At which pressure does the shortest interatomic distance of NiS2 (Pnnm) reach 2.104 Å, within 0.001 Å? This is answered with PBEsol calculations in the unnamed code. The available settings are limited to -2, -1, 0, 0.3, 0.7, 1.5, 3, 5, 7.5 and 10 GPa.

Run 1 at 0 GPa yields 2.099 Å. The result so far is too low, and pressure usually brings the atoms closer together. This points to -1 GPa, which gives 2.102 Å.

A straight line through the last two runs reaches the target at about -1.67 GPa. The nearest available setting, -2 GPa, gives 2.104 Å. The target was 2.104 Å. This result is within tolerance, and the search stops here.